The strain along [100] under uniaxial stress that gives ZrTe5 (Cmcm) a chosen density

The density of ZrTe5 (Cmcm) should come to 6.270 g/cm³, within 0.006 g/cm³. The strain along [100] under uniaxial stress that achieves this is sought with PET-OMat-S+D3(BJ) in UPET 0.3.1. The available settings are 0, +1, +2 and +3 %, and nothing in between can be run.

The first run, at 0 %, gives 6.309 g/cm³. Because stretching a crystal usually lowers its density, a value that is too high calls for a move toward +2 %. There the result is 6.225 g/cm³.

From the last two runs, a linear estimate gives roughly +0.9 %. +1 % is the nearest setting on offer, and it yields 6.269 g/cm³. This lies within the tolerance. Done in three runs.